Finding the share of As replaced by Sb at which GaAs (zinc blende) reaches a target density

Target: a density of 5.08 g/cm³ for GaAs (zinc blende), within 0.01 g/cm³. Setting to vary: share of As replaced by Sb. Each value is calculated with PBE in CP2K 2026.2. The setting is limited to a fixed set. It can take 0, 25, 50, 75 and 100 %, and nothing in between.

The search begins at 50 %, where the value is 5.15 g/cm³. This is too high. One run does not show which way to go. So a second run is made at 100 %. It gives 5.25 g/cm³. Draw a straight line through the last two points. It hits the target near 15 %. The next run is at 25 % and gives 5.08 g/cm³. Result: 25 %, with 5.08 g/cm³. That meets the target. Runs used: three runs.

For reference, the full list of runs follows. They are in the order they were done.

| share replaced (%) | density (g/cm³) |
|---|---|
| 50 | 5.15 |
| 100 | 5.25 |
| 25 | 5.08 |